## Search over strain along [100] under uniaxial stress for a target volume per atom in ScNbO4 (Cmmm)

Using Quantum ESPRESSO with PBEsol, runs for ScNbO4 (Cmmm) at different values of strain along [100] under uniaxial stress are made until the volume per atom comes within 0.010 Å³ of 11.784 Å³. Only -1.6, -0.8, 0, +0.8 and +1.6 % are available as settings for the runs.

First run at -1.6 %: 11.623 Å³. With the value too low and the fact that stretching a crystal usually gives it more volume, 0 % is the next setting to run. It yields 11.754 Å³. Still short of the target, though the direction was right. Next is +1.6 %, with 11.890 Å³. The target lies between the results at 0 % and +1.6 %, so the next run is at +0.8 %, between the two. It gives 11.823 Å³. Outcome: nothing within tolerance. Results for the neighbouring settings 0 % and +0.8 % lie on either side of 11.784 Å³. 0 % comes closest with 11.754 Å³, and a straight line between the two reaches the target at about +0.35 %.